Here, MACE-MPA-0+D3(BJ) calculations in MACE locate the pressure that gives BaSrZr2O6 (P4/mmm) a mean nearest-neighbour distance of 2.2523 Å to within 0.0020 Å. Runs are possible at 0, 3, 6 and 12 GPa only.

The initial setting is 0 GPa, and the result is 2.2668 Å. So far the result is too high, and pressure usually brings the atoms closer together. The next run therefore uses 6 GPa and yields 2.2404 Å. A linear estimate from the last two runs puts the target near 3.3 GPa. The run at 3 GPa, the closest setting available, gives 2.2531 Å. This meets the target of 2.2523 Å within the tolerance, so no further run follows.